### The biaxial strain in the (0001) plane required for a target minimum direct gap in ScAl2InO6 (R3)

To locate the biaxial strain in the (0001) plane that brings the minimum direct gap of ScAl2InO6 (R3) to 3.82 eV (tolerance 0.02 eV), we carried out a series of PBE calculations with SIESTA. Prior to these calculations, the geometries were relaxed with PBEsol. Calculations are available only at the following settings: -3, -2, -1 and 0 %.

The first setting, 0 %, gives a value of 3.58 eV. A value below the target at the limiting setting restricted the search to the settings on the opposite side. Accordingly, -1 % was chosen for the second run, and it gave 3.74 eV. The direction was correct but the step too small, and a further run at -2 % yields 3.83 eV. The result is within the tolerance, so no further runs were required.

All of the calculations discussed in this section are listed below in the order of execution.

| strain (%) | minimum direct gap (eV) |
|---|---|
| 0 | 3.58 |
| -1 | 3.74 |
| -2 | 3.83 |